Tuning the minimum direct gap of YAl3O6 (R3) by strain along [0001] under uniaxial stress

I sought the strain along [0001] under uniaxial stress at which the minimum direct gap of YAl3O6 (R3) comes to 7.03 eV with a tolerance of 0.01 eV, running HSE06 calculations in the unnamed plane-wave code at several settings. The available data are limited to the settings 0, +0.75, +1.5 and +2.25 %.

I started the search at +2.25 %, where the value comes out as 7.07 eV.

I began at one end of the range of settings, and the result there was too high. All remaining candidates lie on the opposite side, so the second run uses +1.5 %. It gives 7.03 eV.

This lies within the tolerance of the target, so I end the search here, after two runs.